Exercise: the volume per atom of Hf4ZnSn (C2/m) as a function of the biaxial strain in the (001) plane

For Hf4ZnSn (C2/m), we look for the biaxial strain in the (001) plane at which the volume per atom comes to 19.889 Å³, allowing a deviation of 0.040 Å³. Each run uses PBEsol in GPAW 26.7.0. Calculations are available only at the following settings: -3, -1.5, 0, +1.5 and +3 %.

A first calculation at 0 % returns 20.218 Å³. So far the result is too high. We know that stretching a crystal usually gives it more volume. Following that, the next run uses -1.5 % and yields 19.969 Å³.

The last step helped but did not go far enough. At -3 % the result is 19.755 Å³. Here the search ends without success. The results for -3 % and -1.5 %, two neighbouring settings, bracket the target of 19.889 Å³, and neither is close enough. We report -1.5 % as the closest, with 19.969 Å³. A straight line between the two would reach the target at about -2.1 %.

Each run described so far appears in the following table, in order of execution.

| strain (%) | volume per atom (Å³) |
|---|---|
| 0 | 20.218 |
| -1.5 | 19.969 |
| -3 | 19.755 |